The question is which share of As replaced by P gives Al4SbAs3 (Amm2) a band gap of 0.44 eV, within a tolerance of 0.01 eV. Each step is a calculation with PBE, carried out in VASP. Runs are available at 0, 33.3, 66.7 and 100 % and at no other settings.

Starting at 0 %, the calculation returns 0.71 eV. The search began at the edge of the range, where the result turned out too high. That narrowed the options to settings on one side only, and the following run, with 33.3 %, gives 0.69 eV. That moved in the right direction without quite getting there, and a run further on at 66.7 % gives 0.51 eV. The last step went the right way but not far enough, so the next run goes further, to 100 %. It gives 0.44 eV. That falls inside the tolerance, which brings the search to a close.

For reference, all of these runs are collected here in the sequence in which they were made.

| share replaced (%) | band gap (eV) |
|---|---|
| 0 | 0.71 |
| 33.3 | 0.69 |
| 66.7 | 0.51 |
| 100 | 0.44 |